Search among single layers for a crystal with a prescribed effective hole mass

The question addressed was which of 8 single layers attains an effective hole mass of 0.26 mₑ, within 0.03 mₑ. The effective hole mass was calculated successively for single candidates, using LDA with CP2K. For each candidate, the minimum direct gap was determined in earlier calculations. These values are listed in the following table.

| candidate | minimum direct gap (eV) |
|---|---|
| ZrS3 | 1.08 |
| As2Te2S | 1.04 |
| Bi2Se3 | 1.24 |
| BiClO | 3.27 |
| MoO3 | 2.12 |
| GaB3AsN3 | 0.92 |
| SbI3 | 2.27 |
| ZnSnSe2 | 1.27 |

Among single layers, a larger minimum direct gap has mostly been found together with a larger effective hole mass in earlier results. The choice of the next candidate is guided by this. SbI3 was calculated first, yielding an effective hole mass of 1.07 mₑ. A result above the target was obtained, so GaB3AsN3 was selected, having a smaller minimum direct gap of 0.92 eV. The calculation gave 0.26 mₑ. The target of 0.26 mₑ is thus met within the tolerance, and the search is concluded after two runs.